At which biaxial strain in the (0001) plane does the strain normal to the plane of TaCuN2 (R-3m) reach 1.2 %, within 0.1 %? We answer this with r2SCAN calculations in VASP. Only the settings -2.4, -1.2, +1.2 and +2.4 % can be computed, and the search is restricted to them.

The search begins at +2.4 %, which gives −1.2 %. The current result is too low, and a crystal that is stretched in a plane usually gets thinner across it. The search accordingly continues with +1.2 % and obtains −0.6 %. From the last two runs, a linear estimate gives −2.4 %. At −2.4 %, the closest available setting, the result is 1.2 %. That meets the target of 1.2 % within the tolerance. The search ends after three runs.